To identify the biaxial strain in the (001) plane giving a density of 5.42 g/cm³ (tolerance 0.01 g/cm³) for ZnO2 (Pa-3), we performed PBEsol calculations in the unnamed plane-wave code at several settings. Runs are available at 0, +1, +2 and +3 % and at no other settings.

We began at 0 %, which yields 5.60 g/cm³.

Because stretching a crystal usually lowers its density, a result that is too high points towards +2 %. The calculation at that setting gives 5.48 g/cm³.

From the last two runs, a linear estimate puts the target at approximately +3.0 %. At +3 %, the closest available setting, the value is 5.42 g/cm³.

This lies within the tolerance, and the search ends here.